Finding the biaxial strain in the (0001) plane that gives BaSr2Cl6 (P-6) a chosen mean nearest-neighbour distance

The aim is to find the biaxial strain in the (0001) plane at which BaSr2Cl6 (P-6) has a mean nearest-neighbour distance of 3.02 Å, within 0.01 Å. The runs were made with r2SCAN in VASP. Calculations can be run only at the settings -4.5, -3, -1.5 and 0 %, so the answer has to be taken from among these values.

At -3 %, the first run yields 2.98 Å.

It is known that stretching a crystal usually moves its atoms apart. As the value obtained so far is too low, the search moves to -1.5 %, and the result there is 3.02 Å. This meets the target of 3.02 Å within the tolerance, and no further runs are needed.